Here the question is which of 15 crystals that contain selenium gives a minimum direct gap of 0.943 eV. A deviation of 0.100 eV is allowed. The minimum direct gap is calculated candidate by candidate, using SCAN in GPAW. The structures came from an earlier relaxation. That relaxation used PBEsol.

The table below shows the known mean atomic mass of each candidate.

```
candidate,mean atomic mass (u)
Pb2SeS (P4/mmm),131.4
NaInSe2 (I4/mcm),73.9
Zn2SeS (R3m),60.4
Ga2CuAgSe4 (I-4),78.3
Mg4TeSeS2 (P3m1),46.0
Cs2SeBr6 (Fm-3m),91.6
Pb2SeS (Pmn2_1),131.4
BaSe (rock salt),108.2
ZnHgSe2 (P3m1),106.0
ZrSe2 (P4_2/nmc),83.1
Mg2SeS (R3m),39.9
CdPb2SeS2 (P-3m1),111.7
Cd2TeSe (P-4m2),107.8
Si2Se3S (C2),54.2
Zn8Se3S5 (P3m1),57.5
```

Earlier results cover crystals that contain selenium. In them, the minimum direct gap is mostly smaller where the mean atomic mass is higher. This helps decide which candidate to try. Cs2SeBr6 is calculated first. The result is 2.350 eV. The value is too high. The next crystal, Pb2SeS (P4/mmm), has a higher mean atomic mass: 131.4 u. It gives 0.352 eV. The last two results define a straight line. That line meets the target at a mean atomic mass near 119.6 u. So CdPb2SeS2 is next, at 111.7 u. It yields 0.987 eV. The search ends here. This crystal is the one sought.